**Shear strain between [0001] and [11-20] needed for a given product of resistivity and mean free path in Cd (hcp)**

At which shear strain between [0001] and [11-20] does Cd (hcp) reach a product of resistivity and mean free path of 11.8 ×10⁻¹⁶ Ω m², within 0.1 ×10⁻¹⁶ Ω m²? Runs with PBEsol in VASP 6.6.1 answer this. Runs are possible only at 0, +1.5, +3 and +4.5 %.

The first calculation, at 0 %, returns 12.2 ×10⁻¹⁶ Ω m². Starting at an end of the range gave a value that was too high. That leaves settings on one side only. The next run uses +1.5 % and gives 11.8 ×10⁻¹⁶ Ω m². The target is met within tolerance after two runs. No further runs.